Using PBE in Quantum ESPRESSO 7.5, I searched for the thickness of a film with (111) faces that brings the mean nearest-neighbour distance of Al3Cu (Cu3Au type) to 2.72 Å, within 0.01 Å. Runs can be done at 4.5, 6.8, 9.1 and 11.4 Å and at no other setting.

I started at 9.1 Å, which gave 2.70 Å. The value is too low, and one run alone does not show the direction. A second run at 4.5 Å gave 2.75 Å. The target is enclosed by the results at 4.5 Å and 9.1 Å, so the next run was at 6.8 Å. That gave 2.72 Å. Since this lies within the tolerance, no further runs were needed. The search took three runs in total.